Locating the strain along [100] under uniaxial stress at which Lu2Si2O7 (C2/m) attains a given band gap

For Lu2Si2O7 (C2/m), the question is which strain along [100] under uniaxial stress brings the band gap to 4.66 eV, within 0.01 eV. This is answered by calculations with PBEsol in VASP 6.6.1. Runs are limited to -2.4, -1.2, 0, +1.2 and +2.4 %, and no intermediate settings are available.

We begin at 0 %, which gives 4.61 eV.

The value falls short of the target. Since one run alone does not indicate the direction, we try -1.2 % next and obtain 4.66 eV.

This lies within the tolerance, and the search is complete after two runs in total.